The question addressed is which strain along [100] under uniaxial stress brings the transverse strain of TaW (Cmmm) to -1.012 %, within 0.100 %. Answers are obtained from PBEsol calculations carried out in VASP. Calculations are available only at the following settings: -3, -1.5, +1.5 and +3 %.

The search begins at -1.5 %, where the result is 0.504 %. The result up to this point is too high. Given that a crystal that is stretched in one direction usually shrinks across it, the setting +3 % is examined next. It gives -0.960 %. This agrees with the target of -1.012 % within the tolerance, and the search ends after two runs.